### Finding the biaxial strain in the (010) plane that gives MgZnSeS (Pmm2) its desired Poisson's ratio

The aim here is to find the biaxial strain in the (010) plane at which MgZnSeS (Pmm2) attains a Poisson's ratio of 0.3234, to within 0.0020. The answer comes from calculations with PBEsol, run in Quantum ESPRESSO 7.5. Within this study, a crystal can be computed at 0, +0.8, +1.6 and +2.4 % only.

The first run, at 0 %, gives 0.3425. Since the first run already used an extreme setting and its result came out too high, there was no choice about the direction of the next step. That step was +0.8 %, with a result of 0.3356. A straight line through the previous two results meets the target at approximately +2.21 %. Running at the nearest available setting, +2.4 %, gives 0.3201. With the target enclosed by the runs at +0.8 % and +2.4 %, the search continues at +1.6 % and obtains 0.3281. Between the neighbouring settings +1.6 % and +2.4 %, the results straddle 0.3234, and neither is close enough to count as a success. Of the two, +2.4 % comes nearer, giving 0.3201. A linear estimate places the target at roughly +2.07 %.